Tuning the mean nearest-neighbour distance of NaI (rock salt) by pressure

The aim was to find the pressure at which NaI (rock salt) attained a mean nearest-neighbour distance of 3.196 Å within 0.004 Å. Calculations were performed with r2SCAN in VASP 6.6.1. Only the settings 0, 0.5, 1 and 1.5 GPa were available for the calculations.

We started at 0 GPa and obtained 3.223 Å. It is known that pressure usually brings the atoms closer together. As the current value was too high, 1 GPa was tried next and yielded 3.170 Å. A linear estimate based on the last two runs gave about 0.51 GPa, and the next calculation was made at the nearest setting, 0.5 GPa. It gave 3.195 Å. The target of 3.196 Å was thus met within the tolerance, and no further runs were made.